Which of the crystals that contain tellurium has the wanted formation energy?

The task is to find, among 9 crystals that contain tellurium, a crystal whose formation energy is -0.583 eV/atom. A deviation of 0.020 eV/atom is allowed. The calculations use PET-OMat-S+D3(BJ) in UPET, one crystal after another.

From earlier calculations, each candidate has a known mean nearest-neighbour distance. The table gives them.

| candidate | structure | mean nearest-neighbour distance (Å) |
|---|---|---|
| BiSb3Te6 | Pm | 3.02 |
| SbAsTeSe2 | R3m | 2.78 |
| Hg4Te3Se | P-43m | 2.76 |
| Ga2In4TeSe5 | Cm | 2.60 |
| InTe | P6_3/mmc | 2.82 |
| MgCd2HgTe2S2 | Cm | 2.62 |
| MgCd6Hg5Te6S6 | P31m | 2.63 |
| Zn5TeSe4 | I-4m2 | 2.48 |
| ZnHg2Te3 | I-4m2 | 2.74 |

To choose, we look at earlier results for crystals that contain tellurium. There, a higher formation energy mostly goes with a larger mean nearest-neighbour distance.

The search begins with ZnHg2Te3, which gives -0.175 eV/atom. This is too high. So we pick a crystal with a smaller mean nearest-neighbour distance: Zn5TeSe4, with 2.48 Å. It gives -0.591 eV/atom. This matches the target of -0.583 eV/atom, so this crystal is the answer.